This search looks for a crystal with a formation energy of -0.13 eV/atom, within 0.03 eV/atom, among 9 crystals that contain tungsten. Each candidate in turn gets an r2SCAN+rVV10 calculation in VASP.

From earlier calculations, the mean nearest-neighbour distance of every candidate is already known:

| candidate | structure | mean nearest-neighbour distance (Å) |
|---|---|---|
| W3MoTe4Se4 | Pm | 2.615 |
| WMoTe2SeS | P3m1 | 2.565 |
| WMo3Se8 | Pmm2 | 2.531 |
| NbWS4 | C2/m | 2.420 |
| W4Te7Se | Cm | 2.679 |
| WS2 | P6_3/mmc | 2.405 |
| W2Se3S | P2_1/m | 2.467 |
| W2MoS6 | P3m1 | 2.407 |
| WMoTeSeS2 | P3m1 | 2.488 |

Among crystals that contain tungsten, a larger mean nearest-neighbour distance mostly goes with a higher formation energy, according to earlier results. The search uses this to choose among the candidates.

A calculation on W3MoTe4Se4 opens the search and returns -0.34 eV/atom.

Too low, so we turn to W4Te7Se, whose mean nearest-neighbour distance of 2.679 Å is larger. It gives -0.14 eV/atom.

This crystal is the one the search looks for, so the search ends here.